**Screening crystals that contain bismuth for a chosen minimum direct gap**

The task: among 10 crystals that contain bismuth, find one with a minimum direct gap of 0.73 eV, give or take 0.06 eV. Each candidate is calculated separately with r2SCAN+rVV10, using VASP 6.6.1. Before these calculations, the crystal structures had been relaxed with rev-vdW-DF2. The candidates and their known mean atomic mass are as follows.

```
candidate         mean atomic mass (u)
AgBiNCl (R3m)                       92
Bi2SeO2 (R3m)                      106
Bi2TeO2 (R3m)                      116
SnBiSbSe4 (R3m)                    109
Ca2TaBiO6 (Pmm2)                    57
ScGeBiTe4 (R3m)                    120
Bi2SO2 (R3m)                        96
SnBiSbS4 (R3m)                      83
AgBiS2 (P3m1)                       95
GeBi2Te2S2 (R3m)                   116
```

To choose the next candidate, we use a trend from earlier results for crystals that contain bismuth: where the mean atomic mass is higher, the minimum direct gap is mostly smaller.

Our first calculation is for GeBi2Te2S2, and it gives a minimum direct gap of 0.24 eV.

Being below the target, the result points to a lower mean atomic mass. For Bi2SeO2 (mean atomic mass 106 u), the calculation gave 1.51 eV.

A linear estimate from the last two results suggests a mean atomic mass of roughly 112 u. We take SnBiSbSe4, whose mean atomic mass of 109 u is nearest, and get 0.26 eV.

The search ends without finding a suitable crystal. By our rule and the values computed so far, the mean atomic mass should lie between 106 u and 109 u, yet none of the remaining candidates falls there. The closest result was for SnBiSbSe4, which gave 0.26 eV.